Candidates are drawn from 8 crystals that contain molybdenum, and for each in turn the formation energy is calculated with PBEsol in Quantum ESPRESSO. The aim is a value of −0.70 eV/atom, within 0.07 eV/atom. For each candidate, the volume per atom has already been calculated. The values are as follows.

| candidate | structure | volume per atom (Å³) |
|---|---|---|
| Sr2MoO4 | I4/mmm | 13.7 |
| HfMoC2 | P4/mmm | 11.1 |
| Ta2Nb3Mo | P-3m1 | 17.1 |
| Cd2MoC2 | Imm2 | 18.0 |
| CuMo | P4/mmm | 13.3 |
| NbMoSiC | P3m1 | 12.9 |
| MoSiGe | I4mm | 14.0 |
| CrMoO6 | P4/mmm | 12.6 |

The choice is guided by earlier results for crystals that contain molybdenum, in which a larger volume per atom is mostly accompanied by a higher formation energy.

The first calculation, for Sr2MoO4, yields −2.61 eV/atom. The value lies below the target, so Cd2MoC2, whose volume per atom of 18.0 Å³ is larger, is calculated next, giving 1.00 eV/atom. The result exceeds the target. The next candidate is therefore MoSiGe, whose volume per atom is smaller at 14.0 Å³, and it yields −0.40 eV/atom. Outcome: no match found. The results gathered, taken together with the rule that steered the search, place the volume per atom of the wanted crystal between 13.7 Å³ and 14.0 Å³. No remaining candidate has a volume per atom in that interval. Closest result: MoSiGe, with −0.40 eV/atom.